To find the biaxial strain in the plane normal to [111] that gives KTaO3 (cubic perovskite) a volume per atom of 12.57 Å³ within 0.02 Å³, I ran PBEsol calculations in the unnamed code. The available settings for runs are -2, -1.5, -0.5 and 0 %, and no others.

Starting at 0 % gives 12.66 Å³. The value so far is too high. Since stretching a crystal usually gives it more volume, the next run was −0.5 %, which gave 12.58 Å³. That is within the tolerance of the target, so the search ends here.